At which biaxial strain in the (100) plane does the mean nearest-neighbour distance of Si3Ge3N8 (C2) come to 1.7784 Å, within 0.0010 Å? Calculations with PBEsol in Quantum ESPRESSO are used to answer this. Runs are possible at 0, +1.5, +3 and +4.5 % only, so the answer has to be one of these settings.

A first run is made at 0 % and gives 1.7638 Å.

With the value too low, the choice of the next setting follows from the fact that stretching a crystal usually moves its atoms apart. It is +1.5 %, with a result of 1.7715 Å.

Linear estimation from the last two runs gives about +2.8 %. At +3 %, the closest setting available, the result is 1.7790 Å.

With this value inside the tolerance, the search stops after three runs.